**W4Se5S3 (P3m1): choice of biaxial strain in the (0001) plane for a target band gap**

LDA calculations in SIESTA are used to find the biaxial strain in the (0001) plane that gives W4Se5S3 (P3m1) a band gap of 0.45 eV. A result within 0.03 eV counts as a match. r2SCAN+D3(BJ) was used for the preceding structure relaxation. No setting other than -2, -1, 0, +1 and +2 % is open for a run.

The first calculation is done at -2 %. It gives 0.88 eV. The first run sat at the edge of the available settings. It came out too high. Settings on only one side are left to try. The run with -1 % gives 0.86 eV.

Still short of the target, though the last step helped. The search goes on to 0 %. There the value is 0.66 eV. The last two points, joined by a straight line, meet the target at about +1.1 %. The closest setting on offer is +1 %. There the value is 0.47 eV. The search ends here, after four runs. The result is within the tolerance.

The following table collects the runs discussed above, from first to last.

| strain (%) | band gap (eV) |
|---|---|
| -2 | 0.88 |
| -1 | 0.86 |
| 0 | 0.66 |
| 1 | 0.47 |